**Target maximum zone-centre vibration frequency for GeO2 (rutile): search over share of Ge replaced by Si**

At which share of Ge replaced by Si does the maximum zone-centre vibration frequency of GeO2 (rutile) come to 904.42 cm⁻¹, within 4.00 cm⁻¹? Calculations with PET-OMAD-S in UPET are used to answer this. Runs can be performed at 0, 25, 50, 75 and 100 %, and at no other setting.

Starting at 100 %, the calculation returns 911.30 cm⁻¹. The first run used the extreme setting at one end of the available range, and its value was already too high. Only settings on one side of it could therefore bring the value down, and the next run used 75 %, which gave 893.02 cm⁻¹. The target of 904.42 cm⁻¹ falls between the results for 75 % and 100 %, which are neighbouring settings. Both results miss it by more than the tolerance. The nearest is 100 %, which gives 911.30 cm⁻¹. On a straight line between the two, the target corresponds to roughly 91 %.